Search for the biaxial strain in the (11-20) plane that gives AuSn (NiAs type) the wanted density

At which biaxial strain in the (11-20) plane does the density of AuSn (NiAs type) reach 11.34 g/cm³, within 0.01 g/cm³? This was determined with r2SCAN calculations in the unnamed code. Only the settings -1.6, -0.8, 0, +0.8 and +1.6 % were accessible in the calculations.

The first run, at 0 %, gives 11.42 g/cm³. The value obtained so far is too high. Since stretching a crystal usually lowers its density, the next run uses +0.8 %, which gives 11.35 g/cm³. With this value inside the tolerance, the search is complete.